The question is at which strain along [111] under uniaxial stress the uniaxial stress of Cu2O (Pn-3m) reaches 0.201 GPa, within 0.040 GPa. I answer it with PBEsol calculations in VASP. Runs are available only at -3, -1.5, +1.5 and +3 %.

A first calculation at -1.5 % yields -0.218 GPa. Status: the value is too low. From physics, more stretching needs more tensile stress. I therefore ran +3 % next, which returned 0.329 GPa. A linear estimate from the last two points puts the target near +1.9 %. I ran the closest setting, +1.5 %, and got 0.199 GPa. That is within tolerance, so I stopped there.